# TiO2 (I4_1/amd): setting the lattice parameter a by share of Ti replaced by Hf

This section looks for the share of Ti replaced by Hf that brings the lattice parameter a of TiO2 (I4_1/amd) to 3.97 Å within 0.01 Å. Each run is a PBEsol calculation in Quantum ESPRESSO. Calculations are limited to this set: 0, 25, 50, 75 and 100 %.

At 75 %, our first calculation gives 3.91 Å.

The value is below the target, but from a single run we cannot tell the direction. A second run at 100 % gives 3.97 Å. This value is close enough to the target, and we stop after two runs.